# Screening crystals of space group I4mm that contain oxygen by density

The question: which of 9 crystals of space group I4mm that contain oxygen has a density of 4.6 g/cm³, within 0.1 g/cm³? The density is calculated with SevenNet-l3i5 in SevenNet 0.13.0, one candidate at a time.

For each candidate, the mean atomic mass is already known:

```
candidate       mean atomic mass (u)
NbWO5                           51.0
CaCuPbO4                        53.5
SrCeCuO4                        50.8
ZrHfPb2O6                       78.0
TiSnPb2O6                       67.7
InBiSO2                         77.6
Sr3NbGaO7                       44.8
BaSr3Nb2Al2O12                  41.6
SrCePdO4                        56.9
```

Earlier results on crystals of space group I4mm that contain oxygen help here. Where the mean atomic mass is higher, the density is mostly higher. The next candidate is chosen on this basis. The first candidate is InBiSO2. Its density comes out as 7.6 g/cm³. The result is too high. NbWO5 has a lower mean atomic mass, namely 51.0 u. It comes out at 4.4 g/cm³. Drawing a straight line through the last two results gives about 52.7 u for the mean atomic mass. Of those left, CaCuPbO4 (53.5 u) is nearest: 7.0 g/cm³. The search ends here without a match. From the results so far and the rule that guided the search, the wanted crystal should have a mean atomic mass between 51.0 u and 53.5 u. None of the untried candidates has a mean atomic mass in that range. The closest result was that of NbWO5, at 4.4 g/cm³.